Screening crystals of space group Pnma by shear modulus

Using UPET with PET-OMAD-S, we calculate the shear modulus of 10 crystals of space group Pnma, one at a time, looking for a value of 46.00 GPa within 1.00 GPa.

The table below lists the mean nearest-neighbour distance of every candidate, taken from earlier calculations.

| candidate | mean nearest-neighbour distance (Å) |
|---|---|
| PbBr2 | 2.98 |
| SrH2 | 2.44 |
| Ba2Si | 3.29 |
| BaZrS3 | 2.63 |
| CaF2 | 2.30 |
| Sr2Ge | 3.17 |
| LiMgP | 2.56 |
| Mg2Ge | 2.71 |
| Ta2C3 | 1.83 |
| LuScS3 | 2.55 |

In earlier results for crystals of space group Pnma, crystals with a larger mean nearest-neighbour distance have usually had a lower shear modulus. The search makes use of this trend.

1. The first candidate is Ta2C3, whose shear modulus comes out at 182.07 GPa.
2. The value lies above the target, and the next choice is therefore PbBr2, with a larger mean nearest-neighbour distance of 2.98 Å. Its result is 6.06 GPa.
3. The last two results, joined by a straight line, point to a mean nearest-neighbour distance near 2.72 Å. We therefore try Mg2Ge (2.71 Å), the nearest remaining candidate, and obtain 21.55 GPa.
4. From a straight line through the two most recent results, we need a mean nearest-neighbour distance of about 2.28 Å. CaF2, with 2.30 Å, is the closest of the remaining candidates and gives 31.70 GPa.

Over four runs, no crystal matched. Taking the results and the search rule together, the mean nearest-neighbour distance of the crystal sought ought to lie between 1.83 Å and 2.30 Å. No candidate left untried has a value in that range, so the search ends here. The best result was 31.70 GPa, for CaF2.